On the pressure required for a given minimum direct gap of BaO (rock salt)

This problem asks for the pressure that brings the minimum direct gap of BaO (rock salt) to 1.77 eV, within 0.01 eV. Each run is a PBEsol calculation in FLEUR. Calculations can be carried out only at the following settings: 0, 1.5, 3 and 6 GPa.

At 0 GPa, the first calculation yields 1.84 eV.
The first run, at the extreme setting, gave a value that was too high, which leaves only one direction open. The run at 1.5 GPa comes next and yields 1.76 eV.
This result is acceptable within the tolerance, which ends the search.